Goal: among 16 crystals that contain strontium, one with a density of 6.571 g/cm³, within 0.200 g/cm³. The density is calculated per candidate with SevenNet-l3i5 in SevenNet 0.13.0. For guidance we use the mean atomic mass, which is known for all candidates:

```
candidate    structure  mean atomic mass (u)
SrAg4Bi2          R-3m                133.87
SrAu2           P6/mmm                160.52
SrHF            P4/nmm                 35.88
Ba2SrSn3O9        Cmmm                 57.49
SrZrTi2O6       P4/mmm                 37.06
SrMoO4          I4_1/a                 41.26
SrTaNO2           P4mm                 62.91
SrTiO3            P4mm                 36.70
SrTiGaIr         F-43m                 99.36
SrCa2As2         P-3m1                 63.52
SrZrHfPbO6          Pm                 66.05
SrHfCu10        P6/mmm                 75.13
BaSr3Sn4O12      Im-3m                 53.35
SrCrPbBiSe6      F-43m                102.96
SrCuPbO4          I4mm                 60.34
Sr2NbSnO6       P4/mmm                 48.29
```

Earlier results for crystals that contain strontium suggest a rule. Those with a higher mean atomic mass mostly show a higher density, and this steers the choice.

For SrTiO3, the first candidate, the calculation gives 4.932 g/cm³. This is too low, so the next candidate has a higher mean atomic mass: SrZrHfPbO6, with 66.05 u. It gives 7.441 g/cm³. Drawing a straight line through the last two results gives a mean atomic mass of about 55.87 u for the target. Next, then, is Ba2SrSn3O9 (57.49 u), with 6.620 g/cm³. This crystal is the one that was looked for, and the search ends.